The task is to find, among 10 crystals of two elements, a crystal whose maximum atomic spin moment lies within 0.100 μB of 3.800 μB. Candidates are calculated one after the other with PBE in VASP 6.6.1. Values of the density of states near the Fermi level for all candidates come from earlier calculations and are shown here.

| candidate | structure | DOS within 0.2 eV of the Fermi level (states/eV per atom) |
|---|---|---|
| MnPd | C2/m | 0.4 |
| CoAg | P-3m1 | 0.6 |
| MnAu4 | I4/m | 0.3 |
| FeNi3 | Pmmn | 0.9 |
| FePb | P2_13 | 1.1 |
| CaNi5 | P6/mmm | 1.2 |
| CoRu4 | R-3m | 1.3 |
| FeNi | Cmmm | 0.8 |
| Co3Ag | Cu3Au type | 1.2 |
| FeNi3 | I4/mmm | 1.0 |

Since earlier results for crystals of two elements show that those with a higher density of states near the Fermi level mostly have a smaller maximum atomic spin moment, the density of states near the Fermi level of each candidate offered a guide to where its maximum atomic spin moment would lie.

Starting with MnAu4, the calculation gives 3.984 μB.

This is above the target, and MnPd is chosen next for its higher density of states near the Fermi level of 0.4 states/eV per atom. It yields 3.866 μB.

The search ends here, as this crystal is the one that was looked for.